# Which of the crystals of space group R32 has the wanted band gap

Among 8 crystals of space group R32, one with a band gap of 4.3 eV is wanted. Results within 0.1 eV count as a match. The band gap comes from LDA calculations in Quantum ESPRESSO 7.5, done for one candidate after another. The crystal structures had been relaxed with PBEsol before these calculations. The mean atomic mass does not need to be calculated. The table lists it for every candidate.

\begin{tabular}{lr}
\hline
candidate & mean atomic mass (u) \\
\hline
Ta3Nb3Si2 & 109.7 \\
SrZr3O6 & 45.7 \\
GaInO3 & 46.5 \\
LaScO3 & 46.4 \\
Zr2CdHgS6 & 68.8 \\
Hf3Nb3Si2 & 108.8 \\
BaSc2ZrO6 & 41.4 \\
LaSc3B4O12 & 25.5 \\
\hline
\end{tabular}

Among crystals of space group R32, a higher mean atomic mass mostly goes with a smaller band gap. This is known from earlier results. It helps us choose the next candidate.

The first crystal to be calculated is Ta3Nb3Si2. It gives 0.0 eV. The last result is below the target. So I looked for a lower mean atomic mass. BaSc2ZrO6 has a mean atomic mass of 41.4 u and gives 3.0 eV. This result is too low. So the next candidate should have a lower mean atomic mass. I chose LaSc3B4O12, with a mean atomic mass of 25.5 u. It gives 4.3 eV. This crystal meets the target. No further candidates need to be checked.